Search among crystals that contain zirconium for a given density

Search among 10 crystals that contain zirconium for a density of 8.709 g/cm³, within 0.200 g/cm³. Each candidate is calculated separately with PET-OMat-S, using UPET. The table below gives the known mean atomic mass of each candidate.

| candidate | mean atomic mass (u) |
|---|---|
| ZrTi3O8 (Immm) | 30.2 |
| ZrHfPb2O6 (I4mm) | 78.0 |
| ZrHfCN (P4/mmm) | 73.9 |
| ScZrN2 (Pmmn) | 41.0 |
| ZrHfNbN3 (I4mm) | 67.4 |
| ScZrGaAu (F-43m) | 100.7 |
| Zr4HfTi2WN8 (I4/mmm) | 58.4 |
| ZrHfO4 (Cm) | 55.6 |
| ZrTiTa2Co8 (P3m1) | 81.0 |
| ZrHfSi2Ge2 (F222) | 78.5 |

Among crystals that contain zirconium, a higher mean atomic mass has mostly gone with a higher density in earlier results. The search uses this as a guide. We start with ZrHfCN. The result is 9.947 g/cm³. Since the value exceeds the target, we move to a lower mean atomic mass and take Zr4HfTi2WN8, whose mean atomic mass is 58.4 u. The result is 8.621 g/cm³. This is the crystal that was looked for. The search took two runs.